I looked for the biaxial strain in the (111) plane at which the volume per atom of InTe (rock salt) comes to 29.97 Å³, within 0.06 Å³, using vdW-DF-C09 in SIESTA 5.4.2. Runs are possible only at -3, -2, -1 and 0 %.

Starting at 0 % gives 30.15 Å³.

The value so far is too high. Since stretching a crystal usually gives it more volume, the next run was -1 %, which gave 29.83 Å³. The search ends without a setting inside the tolerance. -1 % and 0 % are neighbours, and 29.97 Å³ falls between their results, yet both miss it. -1 % comes closest with 29.83 Å³. Interpolating linearly between the two gives about -0.6 % for 29.97 Å³.